We want to find the biaxial strain in the (010) plane at which the volume per atom of SiGeO4 (C2) reaches 16.22 Å³, within 0.05 Å³. To answer this, we run calculations with PBE in Quantum ESPRESSO. The calculations are possible at 0, +1, +2 and +3 % and at no other setting.

We begin with a run at +1 %, which gives 16.51 Å³. So far the result is too high. We know that stretching a crystal usually gives it more volume. This points to 0 %, which yields 16.21 Å³.

Since the value is within the tolerance, the search ends. Interpolation between the runs places the exact value of 16.22 Å³ at about +0.03 %.